### The biaxial strain in the (001) plane at which WMo (Cmme) reaches a chosen density

For WMo (Cmme), the aim was to find the biaxial strain in the (001) plane at which the density reaches 14.609 g/cm³, to within 0.020 g/cm³. The calculations were made with PBE in SIESTA 5.4.2. Runs are possible only at the following settings: -1.5, -0.75, 0, +0.75 and +1.5 %.

The calculation at 0 %, the first of the series, gave 14.473 g/cm³. With the result too low, I relied on the fact that stretching a crystal usually lowers its density. That points towards -0.75 %, which gave 14.595 g/cm³. As this is within the tolerance, no further runs were needed. The search took two runs in total.